Finding a crystal with a given mean nearest-neighbour distance among crystals that contain phosphorus

Here is the question. Which of these 10 crystals that contain phosphorus has a mean nearest-neighbour distance of 2.91 Å, within 0.04 Å? We calculate the mean nearest-neighbour distance one candidate at a time, with LDA in VASP 6.6.1.

For each candidate, the mean atomic mass is already known. Here it is:

| candidate | mean atomic mass (u) |
|---|---|
| BiPS4 (I-4) | 61 |
| B6PN5 (P-62m) | 14 |
| NaCu2Au2P4 (P-3m1) | 74 |
| Al6AsP2N3 (P31m) | 28 |
| In2AsP (R3m) | 84 |
| PdPTe (Cm) | 88 |
| Ba2SbPTe6 (Fm-3m) | 119 |
| MoP (I4_1md) | 63 |
| Al6AsP5 (P-4m2) | 33 |
| BPO4 (P3_121) | 18 |

Earlier results for crystals that contain phosphorus show a trend. Those with a higher mean atomic mass mostly have a larger mean nearest-neighbour distance. We use this to guide the choice.

We start with BPO4. The result is 1.47 Å. We fell short. So we pick Ba2SbPTe6, which has a higher mean atomic mass of 119 u. The result is 2.91 Å. That result falls inside the tolerance. The search ends here with this crystal, after two runs.